Using LDA in Quantum ESPRESSO, we calculate the Debye temperature of 17 crystals that contain yttrium one at a time until one reaches 760.76 K, within 20.00 K.

For each candidate, the table gives the known mean atomic mass.

```
candidate         mean atomic mass (u)
YGaN2 (P3m1)                      46.7
YPb3S4 (Pm-3m)                   104.8
YSe (rock salt)                   83.9
Y4AsP3 (Pm-3m)                    65.4
YScAlN3 (P3m1)                    33.8
YAlIn2N4 (P2/m)                   50.2
YS (rock salt)                    60.5
YSc2InN4 (Pmm2)                   43.7
Y2ScAlN4 (Cmmm)                   38.2
YScGaInN4 (P2/m)                  46.8
YSc2AlN4 (P2/m)                   32.7
Y2Al3GaN6 (P3m1)                  34.4
YScN2 (Pmmn)                      40.5
YZn (CsCl type)                   77.1
YAu2 (I4/mmm)                    160.9
Y3PbS4 (Pm-3m)                    75.3
Y3C2Br (P-3m1)                    61.8
```

The choice follows a trend seen in earlier results for crystals that contain yttrium. Those with a higher mean atomic mass mostly have a lower Debye temperature.

We begin the search with YS and obtain 396.69 K. We need a higher value, so we choose YSc2AlN4, with a lower mean atomic mass of 32.7 u. Its result is 804.88 K. Linear estimate: a mean atomic mass of about 35.7 u. Among the remaining crystals, Y2Al3GaN6 (34.4 u) comes nearest, and its result is 689.06 K. The value is too low. Next comes YScAlN3, whose mean atomic mass of 33.8 u is lower, and it gives 749.77 K. The result lies within the tolerance of the target, which makes this the crystal we seek.